To determine the biaxial strain in the (110) plane at which CaO (rock salt) attains a band gap of 5.32 eV, within 0.01 eV, a series of HSE06 calculations was carried out in the unnamed code. Only the settings -3.6, -2.4, -1.2 and 0 % can be examined, as the runs are restricted to these values.

At -3.6 %, the initial run yields 5.13 eV.

With the first run placed at one end of the range of settings and its result too low, the remaining candidates all lay on one side, and the following run, at -1.2 %, gave 5.26 eV.

From the last two runs, a linear estimate puts the target at roughly -0.1 %. The closest setting that can be used is 0 %, where the value is 5.31 eV.

That result falls within the tolerance, which brought the search to an end.